Finding a crystal with a given density among crystals of space group R-3m

Task: among 8 crystals of space group R-3m, find one whose density is 1.550 g/cm³, within 0.100 g/cm³. Candidates are computed one after another. We use PBE in VASP. For every candidate, the mean atomic mass is already known. It is listed below.

| candidate | mean atomic mass (u) |
|---|---|
| MgCd2S3 | 58 |
| Mg3Cd2Te3 | 85 |
| RbNa3Te2 | 68 |
| InSe | 97 |
| KGe2 | 61 |
| KP3 | 33 |
| Zn3Bi2 | 123 |
| Hf3TiO3 | 90 |

Among crystals of space group R-3m, a higher mean atomic mass mostly goes with a higher density. Earlier results show this. We use it to pick the next candidate.

The first calculation is for RbNa3Te2. It yields 3.055 g/cm³.

The result lies above the target. So we move to a lower mean atomic mass. MgCd2S3, with 58 u, gives 4.293 g/cm³.

MgCd2S3 breaks the rule of thumb. Its result moved away from the target. The mean atomic mass does not settle the matter alone. We keep searching. Since the value is too high, the next choice is KP3, whose mean atomic mass is lower at 33 u. The result is 1.609 g/cm³.

This crystal is the one we were looking for. The search ends.